The aim is to find which of 12 crystals of space group P2_1/m has an effective electron mass of 0.16 mₑ, to within 0.04 mₑ. The effective electron mass is calculated for one candidate at a time with PBE in CP2K 2026.2. The minimum direct gap of each candidate is known from earlier calculations and is listed below.

| candidate | minimum direct gap (eV) |
|---|---|
| ZrSiO4 | 4.149 |
| Hf2GeN4 | 1.549 |
| Ge2SnN4 | 0.952 |
| HfTiS4 | 0.795 |
| HfGeO4 | 3.315 |
| Ga6Se7 | 0.747 |
| GeSn2N4 | 0.307 |
| BSbO3 | 3.881 |
| YGa2N3 | 1.052 |
| LaLuO3 | 4.039 |
| Cu2BiSbS4 | 0.736 |
| SiGe | 0.673 |

Among crystals of space group P2_1/m, a larger minimum direct gap has mostly gone with a larger effective electron mass in earlier results. This trend is used to choose which candidate to try.

1. A first calculation, for Ga6Se7, returns 0.41 mₑ.
2. With the value above the target, a candidate with a smaller minimum direct gap is needed, and GeSn2N4 (0.307 eV) gives 0.11 mₑ.
3. Linear estimate from the last two results: minimum direct gap about 0.380 eV. Closest remaining candidate: SiGe, at 0.673 eV. Result: 0.16 mₑ.

With this the search is complete after three runs: this is the crystal required.